**Matching a bulk modulus specification within crystals that contain chlorine**

Target: a bulk modulus of 59.22 GPa, within 2.00 GPa, among 9 crystals that contain chlorine. Each candidate is calculated in turn with PET-OMat-S in UPET.

For each candidate, the formation energy is already known from earlier calculations:

```
candidate    structure  formation energy (eV/atom)
Sr4H4Br3Cl        I4mm                     -1.5154
KLaCl4            R-3m                     -2.4542
Li4AsCl           R-3m                     -1.0018
Cs4NbBiCl12       R-3m                     -1.7669
CaCdPCl           Pmm2                     -1.0523
SrCaAsCl          Pmmm                     -1.6536
CsTlICl           P4mm                     -1.4395
Cu2NCl            P3m1                      0.2035
NiAgAsCl           R3m                     -0.2158
```

Guided by earlier results for crystals that contain chlorine, where a higher formation energy mostly came with a higher bulk modulus, the search picks candidates accordingly.

A first calculation for Li4AsCl returns 19.12 GPa. With the result too low, the search moves to Cu2NCl, whose formation energy is 0.2035 eV/atom, a higher value. It yields 59.53 GPa. The crystal meets the requirement, so no further candidates are checked. Total: two runs.